Target: mean nearest-neighbour distance of 2.7074 Å (tolerance 0.0300 Å). Candidates: 13 crystals that contain copper. Method: MACE-MPA-0, MACE, one candidate per run.

Mean atomic mass of the candidates, known in advance:

```
candidate   structure  mean atomic mass (u)
Sr3Cu2O5         Immm                 46.99
TiZnCu2S4      Pmn2_1                 46.07
CuAu3Sn4        P-3m1                141.16
Co2NiCu          Imm2                 60.03
CdCu7O8          P3m1                 42.83
Ti7CoCu8         Pmm2                 56.40
Cu3AgRh2           Pm                 84.05
Ti2CoCuSb2        R3m                 76.96
NiCu2            Immm                 61.93
InCu2Au2Sb       I4mm                126.27
ScCuSn2O6        Pmm2                 44.19
NaCuSe         P4/nmm                 55.17
CuGe3TeSe3     P4/mmm                 80.74
```

Among crystals that contain copper, a higher mean atomic mass has mostly gone with a larger mean nearest-neighbour distance in earlier results, and the search uses this.

Candidate 1: Ti7CoCu8, result 2.5545 Å. The value is too low. Ti2CoCuSb2, whose mean atomic mass is higher at 76.96 u, is calculated next and gives 2.5351 Å. For Ti2CoCuSb2, the deviation from the target increased despite the trend in mean atomic mass. The rule of thumb does not hold in every case. Since the value is below the target, Cu3AgRh2 is chosen for its higher mean atomic mass (84.05 u). Result: 2.6152 Å. Too low. Next candidate with a higher mean atomic mass: InCu2Au2Sb (126.27 u), result 2.7308 Å. This is the crystal being searched for, and the search ends.